The question was which of 9 crystals of the WC type has a mean nearest-neighbour distance of 3.466 Å, to within 0.060 Å. I calculated the mean nearest-neighbour distance for one candidate at a time with PBE in the unnamed code. Here are the candidates with their mean atomic mass, which we already know:

| candidate | mean atomic mass (u) |
|---|---|
| WC | 97.9 |
| TaN | 97.5 |
| PbBi | 208.1 |
| NbAs | 83.9 |
| VN | 32.5 |
| LuHf | 176.7 |
| ErLu | 171.1 |
| NbN | 53.5 |
| SiC | 20.0 |

Among crystals of the WC type, a higher mean atomic mass usually goes with a larger mean nearest-neighbour distance, at least in earlier results. That steered which candidates I picked. SiC was calculated first and gave a mean nearest-neighbour distance of 2.094 Å. Too low, so I moved to a crystal with a higher mean atomic mass, namely LuHf (176.7 u), which gave 3.246 Å. A straight line through the last two results puts the target at a mean atomic mass of about 206.6 u. Of those left, PbBi comes nearest with 208.1 u, and it gave 3.490 Å. So this is the crystal in question, and the search ended after three runs.